Matching a required electron affinity within a set of films that contain fluorine

Using PBE in Quantum ESPRESSO, calculate the electron affinity of 11 films that contain fluorine one by one until one comes to 1.465 eV within 0.100 eV. Earlier calculations already give the mean nearest-neighbour distance of every candidate. Listed below.

```
candidate         crystal structure                    film  mean nearest-neighbour distance (Å)
KAlBrF3(100)                      –  7 Å, Br at the surface                                 2.00
BiF3(100)                      Pnma                   9.8 Å                                 2.19
MgNiF4(100)                    Cmmm                  13.2 Å                                 1.98
AlFeF5(100)                    Immm                   7.2 Å                                 1.82
BaF2(111)                  fluorite                  10.8 Å                                 2.68
Sr2ZnCdP2F2(100)                  –  8 Å, Cd at the surface                                 2.43
CaF2(111)                  fluorite                  15.7 Å                                 2.38
Y2ClF(11-20)                    R3m                   5.5 Å                                 2.43
CaCdF4(101)                  P4/mmm                   6.4 Å                                 2.35
Rb2LiFeF6(11-20)              P-3m1                   9.1 Å                                 2.10
Ca2PbF6(10-10)                P-3m1                   7.0 Å                                 2.26
```

In earlier results for films that contain fluorine, a smaller electron affinity was mostly found together with a larger mean nearest-neighbour distance. This steers the choice.

First candidate: Ca2PbF6(10-10), electron affinity 2.286 eV. Result above target. Next candidate CaF2(111), whose mean nearest-neighbour distance of 2.38 Å is larger. It gives 1.400 eV. Match found: this is the crystal that was looked for. Search closed.